Calculations with r2SCAN in VASP 6.6.1 are made for one candidate after another, to find which of 9 crystals of 5 elements has a volume per atom of 14.114 Å³ within 0.700 Å³. The table below gives the known mean atomic mass of every candidate.

| candidate | mean atomic mass (u) |
|---|---|
| Zr2HfTiS4O4 (C2) | 50.1 |
| Sr2CaMgC4O12 (Pm) | 24.0 |
| AlGa2In3As2P4 (Cm) | 65.4 |
| Ta4WMoC2N4 (Cm) | 90.3 |
| Zn2Cd2TeSeS2 (Amm2) | 78.3 |
| InCdAgSiSe4 (I-4) | 84.9 |
| Y3ScZrHfO10 (Cm) | 46.3 |
| Y2Sc2ZrHfO10 (Cm) | 43.6 |
| MgZn3Cd4Te5Se3 (Pm) | 96.6 |

Among crystals of 5 elements, a higher mean atomic mass has in earlier results mostly gone with a larger volume per atom. The search makes use of this.

1. First, AlGa2In3As2P4 is calculated, giving 23.716 Å³.
2. Since the result is too high, Sr2CaMgC4O12 is chosen next for its lower mean atomic mass of 24.0 u. The result is 11.707 Å³.
3. Since the result is too low, Y2Sc2ZrHfO10 is chosen next for its higher mean atomic mass of 43.6 u. The result is 14.513 Å³.

This lies within the tolerance of the target, and the crystal is the one looked for. The search ends after three runs.